The question is which pressure brings the mean nearest-neighbour distance of Ca2Ge (P6_3/mmc) to 3.017 Å, within 0.007 Å. Calculations with PBEsol in GPAW answer it. The set of possible settings is limited to 0, 2, 4 and 8 GPa.

Run one is at 0 GPa. It gives 3.087 Å. So far the result is too high. Since pressure usually brings the atoms closer together, the next setting is 4 GPa. It gave 3.015 Å. This meets the target of 3.017 Å within the tolerance. The search stops after two runs.